Which of 13 crystals of space group P3m1 reaches a minimum optical phonon frequency of 58.06 cm⁻¹, within 2.00 cm⁻¹? To answer this, I computed the minimum optical phonon frequency of one candidate at a time with SevenNet-0 in SevenNet.

Earlier calculations provide the volume per atom for each of the candidates. These values are collected in the table below.

```
candidate,volume per atom (Å³)
MgZnCu2O4,12.0
In2AsP,27.8
In2CuAg,20.6
ZrHfSnSe6,24.9
AlTlAsP,26.2
Al6Sb5As,29.1
SiGeSn2,28.8
Hf2TiCN2,11.3
ScGaInAs3,27.4
CdSn2Te2Se,29.5
Co3NiSiGe,11.1
ZrHfTaN3,11.6
GaIn3N4,15.0
```

For crystals of space group P3m1, previous results indicate that the minimum optical phonon frequency is mostly lower when the volume per atom is larger. This guided my selection.

My first calculation was for AlTlAsP, giving 19.65 cm⁻¹.

This is too low, so I turned to a crystal with a smaller volume per atom: GaIn3N4, whose volume per atom is 15.0 Å³. It gave 60.05 cm⁻¹.

This matches the target of 58.06 cm⁻¹ within the tolerance, so the search ended here after two runs.